The mean nearest-neighbour distance of Si4SnC5 (P3m1) depends on the biaxial strain in the (0001) plane. The setting at which it reaches 1.904 Å, within 0.001 Å, is located here by calculations with PBE in VASP. Only the settings -3.6, -2.4, -1.2 and 0 % are accessible to calculation.

The initial run is made at 0 %. It gives 1.909 Å. The value obtained so far is too high. Since stretching a crystal usually moves its atoms apart, the next run is made at -2.4 %, which gives 1.899 Å.

A straight line through the last two runs reaches the target at about -1.2 %. The nearest available setting is -1.2 %, which gives 1.904 Å. This result agrees with the target of 1.904 Å within the tolerance, and the search ends after three runs.

For reference, every run is collected below in the order of execution.

```
strain (%)	mean nearest-neighbour distance (Å)
0	1.909
-2.4	1.899
-1.2	1.904
```